At which pressure does the lattice parameter c of Hf4CN2 (Cmme) come to 6.38 Å, to within 0.01 Å? This question is addressed through PET-OMAD-S calculations carried out in UPET. Calculations can be carried out only at the following settings: 0, 2.5, 5 and 10 GPa.

The initial run was made at 0 GPa and produced 6.42 Å. Because pressure usually shortens the lattice parameters, a value that is too high indicates which side of the range to pursue. The run at 2.5 GPa was chosen on that basis and yields 6.40 Å. On a straight-line estimate through the last two results, the target lies at about 5.0 GPa. The next run was therefore made at 5 GPa, the nearest possible setting, and gave 6.38 Å. This value agrees with the target of 6.38 Å within the tolerance, and the search ends here.